### Search over share of Hf replaced by Zr for a target lattice parameter a of HfS2 (R-3m)

I wanted to find the share of Hf replaced by Zr at which HfS2 (R-3m) had a lattice parameter a of 3.6280 Å, to within 0.0020 Å, and ran rev-vdW-DF2 calculations in VASP to find it. The set of settings open to calculation was 0, 25, 50, 75 and 100 %, and nothing else.

I started at 50 %, which gave 3.6385 Å. Too high, and one point was not enough to know the direction. A second run at 75 % gave 3.6488 Å. A straight line through the last two runs reached the target at about 25 %. The nearest available setting was 25 %, which gave 3.6277 Å. With that run inside the tolerance, the search was complete after three runs.

The table below lists every run from above, in the order it was made.

```
share replaced (%)   a (Å)
50                  3.6385
75                  3.6488
25                  3.6277
```